In this part I wanted to find out which of 12 point defects in crystals that contain arsenic has a change in volume per atom of 0.65 %, within 0.10 %. I calculated the change in volume per atom for one candidate at a time with r2SCAN in the unnamed plane-wave code. For each candidate, the distance to the site's neighbours is known from earlier calculations, as shown in the following table.

```
candidate    crystal structure                      defect  mean distance to neighbours (Å)
In6SbAsP4                 C222  Sn-doped, cell of 24 atoms                             2.68
Al2AsP                      Pm  Te-doped, cell of 48 atoms                             2.67
Zn2SiGeAs4                 I-4  Al-doped, cell of 32 atoms                             2.44
In5As2P2N                  R3m                      25% Se                             2.73
Ga2In6As7P                  Pm  Te-doped, cell of 32 atoms                             2.89
CdAs2                   I4_122  Na-doped, cell of 24 atoms                             2.86
BaCu2As2                I4/mmm  Al-doped, cell of 25 atoms                             2.49
Al4Ga4As5P3                 Pm  Si-doped, cell of 32 atoms                             2.36
GaB5As6                     Cm  Se-doped, cell of 36 atoms                             2.15
In2SbAs                   P3m1  Bi-doped, cell of 36 atoms                             2.86
GaIn4Sb3As2                 Cm  Al-doped, cell of 30 atoms                             2.63
Ga4In2As3P3                 P1  Si-doped, cell of 36 atoms                             2.37
```

Earlier results for point defects in crystals that contain arsenic show that those with a larger distance to the site's neighbours mostly have a larger change in volume per atom. I used this to guide my choice.

The first candidate I calculated was Al-doped GaIn4Sb3As2, and its change in volume per atom came out as -1.52 %. To bring the result up, I went to Te-doped Ga2In6As7P, which has a larger distance to the site's neighbours (2.89 Å). Its result was 2.57 %. A linear estimate from the last two results pointed to a distance to the site's neighbours of about 2.77 Å. I picked In5As2P2N with 25% Se, with 2.73 Å, as the closest remaining crystal and obtained 2.65 %. The result of In5As2P2N with 25% Se went against the trend I had assumed, which means the distance to the site's neighbours does not explain everything. I continued with the remaining candidates. To bring the result down, I went to Te-doped Al2AsP, which has a smaller distance to the site's neighbours (2.67 Å). Its result was 0.71 %. So this is the crystal I was searching for, and I stopped at this point.